### Selecting from crystals of space group P-4m2 by Debye temperature

Goal: a Debye temperature of 198.90 K (tolerance 6.00 K) among 10 crystals of space group P-4m2. Method: PBEsol in VASP, one candidate per run.

I start from the volume per atom of the candidates, which earlier calculations have already determined. The values are listed below.

| candidate | volume per atom (Å³) |
|---|---|
| TaNbRu2Sb2 | 19.1 |
| LiAl3As2Se2 | 22.9 |
| Al3InSb2As2 | 27.3 |
| In4Sb3P | 32.1 |
| In3AuP2Te2 | 28.9 |
| In4Sb3As | 33.0 |
| CdSnP2 | 25.1 |
| In4Sb3N | 28.7 |
| TaW7 | 16.2 |
| MgHgTe2 | 34.0 |

I guide the choice by a trend seen in earlier results for crystals of space group P-4m2: those with a larger volume per atom mostly have a lower Debye temperature.

My first calculation was for TaNbRu2Sb2. It gave 331.81 K. The result is above the target. Next came In3AuP2Te2, with a larger volume per atom of 28.9 Å³, which gave 197.41 K. This crystal is the one I was looking for.